## Finding the strain along a shortest lattice vector under uniaxial stress that gives V2O5 (single layer) the wanted ionisation energy

Question: which strain along a shortest lattice vector under uniaxial stress brings the ionisation energy of V2O5 (single layer) to 8.822 eV, within 0.005 eV? We use PBE calculations in the unnamed plane-wave code to find out. The available settings are -1.5, 0, +1.5 and +3 %. No other values can be used.

Run 1 is at 0 %. We get 8.795 eV.

Too low. With only one run, the direction is unknown. So we try -1.5 % next and get 8.823 eV. The result is within the tolerance. The search is done.